**The biaxial strain in the (100) plane needed for a set density of TiVO4 (Cmmm)**

Runs with PBEsol in VASP are to find the biaxial strain in the (100) plane at which the density of TiVO4 (Cmmm) is 4.602 g/cm³, within 0.009 g/cm³. Settings other than -2.4, -1.6, -0.8 and 0 % cannot be run.

First run at 0 %: 4.488 g/cm³.
The value is too low. Since stretching a crystal usually lowers its density, the next setting is −1.6 %, which gives 4.607 g/cm³.
This is within tolerance, and the search ends after two runs.
Interpolated between the runs, the setting for exactly 4.602 g/cm³ is about −1.533 %.